**Selecting from crystals of two elements by bulk modulus**

Among 9 crystals of two elements, we look for a bulk modulus of 213 GPa, allowing 7 GPa. Candidates are calculated one after another with PBE in VASP.

From earlier calculations, the candidates have the following values of volume per atom.

```
candidate,structure,volume per atom (Å³)
VB2,P6/mmm,7.85
MnS,rock salt,16.55
HfO2,Pca2_1,11.25
VAl3,I4/mmm,14.75
RbC8,P6/mmm,13.89
AgPt,P4/mmm,16.54
GeSn3,P-4m2,33.34
InAs,zinc blende,29.65
Si7Ge,I-42m,20.79
```

Among crystals of two elements, a larger volume per atom has mostly gone with a lower bulk modulus in earlier results. We use this to pick candidates. Our first calculation, for VAl3, yields 121 GPa. The result is below the target. Next is VB2, with a smaller volume per atom of 7.85 Å³, giving 284 GPa. The last two results point, on a straight line, to a volume per atom of about 10.86 Å³. The nearest remaining crystal is HfO2, with 11.25 Å³, giving 204 GPa. After three runs, the search ends without a match. The results so far, together with the rule guiding the search, place the wanted volume per atom between 7.85 Å³ and 11.25 Å³, but none of the untried candidates falls in that range. The closest result was that of HfO2, at 204 GPa.